Setting the Fermi velocity of La3Sc (Imm2) through the strain along [010] under uniaxial stress

This section finds the strain along [010] under uniaxial stress that gives La3Sc (Imm2) a Fermi velocity of 1.842 ×10⁵ m/s. The tolerance is 0.010 ×10⁵ m/s. r2SCAN calculations in VASP are used. The choice of setting is limited to -2.4, -1.2, 0, +1.2 and +2.4 %.

The first run, at 0 %, gives 1.920 ×10⁵ m/s. Too high. A second run at +1.2 % is needed to see the trend. It gives 1.871 ×10⁵ m/s. A linear estimate from the last two runs puts the target near +1.9 %. We run at +2.4 %, the closest setting, and get 1.837 ×10⁵ m/s. This value is within the tolerance of the target. The search took three runs in total.